## Screening of crystals that contain ruthenium for a target mean nearest-neighbour distance

The task is to find which of 11 crystals that contain ruthenium has a mean nearest-neighbour distance of 2.77 Å, within 0.03 Å. The mean nearest-neighbour distance is calculated for one candidate at a time with PBEsol in CP2K 2026.2.

The following table lists the candidates with their mean atomic masses, which are known beforehand.

| candidate | structure | mean atomic mass (u) |
|---|---|---|
| CoPtRuSi6 | I4mm | 58.2 |
| Ba2Sr2RuMoO8 | Amm2 | 55.4 |
| RuAs | NiAs type | 88.0 |
| BaCaAlRuO6 | F-43m | 40.1 |
| LuZrRu2 | Heusler | 117.1 |
| Al5Ni3CuRu | P4mm | 47.6 |
| AlRu | CsCl type | 64.0 |
| BaSrRuO4 | I4mm | 55.7 |
| RuMo2N3 | P-6m2 | 55.8 |
| TaRuCN | P3m1 | 77.0 |
| HfRu3 | Cu3Au type | 120.4 |

The selection uses a trend from earlier results for crystals that contain ruthenium: where the mean atomic mass is higher, the mean nearest-neighbour distance is mostly larger.

1. Starting with AlRu, the result is 2.59 Å.
2. Since the value is below the target, TaRuCN is chosen next for its higher mean atomic mass of 77.0 u. It yields 2.08 Å.
3. The result for TaRuCN moved away from the target, contrary to the rule of thumb, so the mean atomic mass is not the only factor. The search continues. Since the value is below the target, HfRu3 is chosen next for its higher mean atomic mass of 120.4 u. It yields 2.76 Å.

This crystal is the one sought, and the search ends.